The aim here is to find the pressure at which Cd2HgSeS2 (P3m1) has a change in volume per atom of -1.981 %, to within 0.100 %. The runs were done with PBE in Quantum ESPRESSO. Calculations are available only at the following settings: 0.5, 1, 1.5 and 2 GPa.

The search begins at 0.5 GPa, which gives -0.989 %. The first run sat at one end of the available settings and its value came out too high. That leaves only the settings on one side, so the next run uses 1.5 GPa, which gives -2.803 %. A straight-line estimate through the last two runs lands at about 1.05 GPa. Since 1 GPa is the nearest available setting, that was run next, giving -1.925 %. The search is finished: the result lies within the tolerance, reached in three runs.